Which of the 15 crystals that contain niobium has a mean nearest-neighbour distance of 2.78 Å? A result within 0.03 Å is accepted, and the mean nearest-neighbour distance is obtained for each candidate separately from PBEsol calculations in VASP.

Values of mean atomic mass, already available for all candidates, are listed here.

| candidate | structure | mean atomic mass (u) |
|---|---|---|
| Ta3NbGa4O16 | C2 | 48.8 |
| Sc2TaNbO8 | Immm | 41.0 |
| NbMo2N3 | P-3m1 | 54.5 |
| TaNbMo2 | P4/mmm | 116.4 |
| Ta2NbWO6 | Cm | 73.5 |
| Nb4AsP3 | Cm | 67.4 |
| NbPtMo2 | P4/mmm | 120.0 |
| YNbSe4 | P-4m2 | 82.9 |
| Ta2Nb3N5 | P-6m2 | 71.1 |
| Nb3MnSe6 | P6_322 | 80.7 |
| Ta2NbC3 | P-6 | 81.8 |
| NbFe6Si6 | P6/mmm | 45.9 |
| Hf3NbN4 | Pm-3m | 85.6 |
| NbSiO4 | I4_1md | 30.8 |
| NbCo2Rh | P4/mmm | 78.4 |

Earlier results for crystals that contain niobium show a tendency for a higher mean atomic mass to go with a larger mean nearest-neighbour distance, and this tendency guides the search.

A first calculation is made for Sc2TaNbO8, giving 1.99 Å. Since the result falls short of the target, the next candidate should have a higher mean atomic mass. TaNbMo2 is chosen (116.4 u), and 2.77 Å is obtained. The crystal sought has thus been found, after two runs.